### Search among crystals that contain magnesium for a prescribed effective electron mass

The search covers 12 crystals that contain magnesium, with the aim of finding an effective electron mass of 0.221 mₑ (tolerance 0.010 mₑ). Candidates were calculated one after another with PBE+D3(BJ) in Quantum ESPRESSO 7.5. All crystal structures were relaxed beforehand with PBEsol.

The candidates and their band gaps, as obtained in earlier calculations, are as follows.

```json
[
  {"candidate": "MgZnCdO3", "structure": "P3m1", "band gap (eV)": 1.1},
  {"candidate": "MgZnAl4O8", "structure": "F-43m", "band gap (eV)": 4.5},
  {"candidate": "Mg3Zn2O5", "structure": "I4/mmm", "band gap (eV)": 2.2},
  {"candidate": "MgCd3Se2S2", "structure": "P3m1", "band gap (eV)": 0.9},
  {"candidate": "MgHgS2", "structure": "P3m1", "band gap (eV)": 0.8},
  {"candidate": "Mg2SiGeO6", "structure": "Cm", "band gap (eV)": 3.5},
  {"candidate": "MgSiO3", "structure": "C2/m", "band gap (eV)": 4.7},
  {"candidate": "MgZn3O4", "structure": "Cm", "band gap (eV)": 1.4},
  {"candidate": "Mg3Se2S", "structure": "Imm2", "band gap (eV)": 2.8},
  {"candidate": "MgZnO2", "structure": "Pmn2_1", "band gap (eV)": 1.9},
  {"candidate": "Mg3Hg3Se4S2", "structure": "Cm", "band gap (eV)": 0.5},
  {"candidate": "Mg5Cd2Hg3TeSeS8", "structure": "Pm", "band gap (eV)": 0.4}
]
```

Among crystals that contain magnesium, a larger band gap has mostly gone with a larger effective electron mass in earlier results, and the selection was made accordingly.

The first candidate is MgZnO2, with an effective electron mass of 0.278 mₑ. The value lies above the target. MgZnCdO3, whose band gap is smaller at 1.1 eV, was calculated next and gives 0.208 mₑ. A straight line through the last two points reaches the target at a band gap of about 1.2 eV. Among the candidates not yet calculated, MgZn3O4 (1.4 eV) is closest and yields 0.215 mₑ. With this result within the tolerance, the search is complete. It required three runs.